Search among films with (10-10) faces for a given surface energy

Search among 10 films with (10-10) faces for a surface energy of 0.735 J/m², within 0.080 J/m². Each candidate is calculated separately with PET-OMAD-S+D3(BJ), using UPET 0.3.1.

For each candidate, the mean nearest-neighbour distance is already available from previous calculations:

\begin{tabular}{lrrr}
\hline
candidate & crystal structure & film & mean nearest-neighbour distance (Å) \\
\hline
GaAlN2(10-10) & R-3m & 5.1 Å & 1.82 \\
CdS(10-10) & wurtzite & 3.6 Å & 2.43 \\
AlInO3(10-10) & P6\_3/mmc & 8.5 Å & 1.90 \\
InP(10-10) & wurtzite & 10.8 Å & 2.49 \\
InCuO2(10-10) & R-3m & 5.7 Å & 1.86 \\
AlN(10-10) & wurtzite & 8.1 Å & 1.82 \\
ZnO(10-10) & wurtzite & 8.4 Å & 1.90 \\
AlP(10-10) & wurtzite & 13.3 Å & 2.32 \\
ZnS(10-10) & wurtzite & 16.4 Å & 2.27 \\
GaAs(10-10) & wurtzite & 10.3 Å & 2.40 \\
\hline
\end{tabular}

For films with (10-10) faces, earlier results indicate that the surface energy is mostly lower where the mean nearest-neighbour distance is larger. The choice of candidates follows this trend. The first candidate is ZnO(10-10). Its surface energy comes out at 1.302 J/m². Too high. Next is a crystal with a larger mean nearest-neighbour distance, namely ZnS(10-10) (2.27 Å), which gives 0.746 J/m². This is the crystal that was looked for. The search took two runs.